Finding a crystal with a given maximum zone-centre phonon frequency without LO shift among crystals of space group P-3m1

The question here is which of 9 crystals of space group P-3m1 has a maximum zone-centre phonon frequency without LO shift of 198.88 cm⁻¹, within 8.00 cm⁻¹. The maximum zone-centre phonon frequency without LO shift is calculated with r2SCAN+rVV10 in the unnamed plane-wave code, one candidate at a time.

The following table lists the known mean atomic mass of each candidate.

| candidate | mean atomic mass (u) |
|---|---|
| Ca2Bi2Te5 | 126 |
| Ba2Bi2Te5 | 148 |
| Sr2Bi2Te5 | 137 |
| NbPt3S8 | 78 |
| HfSeS | 97 |
| Mg2Bi2Te5 | 123 |
| TiSnS4 | 49 |
| Sc4GeTe7 | 95 |
| Ge2As2Te5 | 104 |

Earlier results for crystals of space group P-3m1 show that those with a higher mean atomic mass mostly have a lower maximum zone-centre phonon frequency without LO shift. This guides the choice of the next candidate.

For the first candidate, Sr2Bi2Te5, the maximum zone-centre phonon frequency without LO shift comes out as 139.37 cm⁻¹.

The value lies below the target. The next candidate, Mg2Bi2Te5, has a lower mean atomic mass of 123 u and yields 303.02 cm⁻¹.

The last two results, joined by a straight line, suggest a mean atomic mass of about 132 u. Among those left, Ca2Bi2Te5 (126 u) is closest. The result is 202.19 cm⁻¹.

This is the crystal we were looking for, and the search ends here.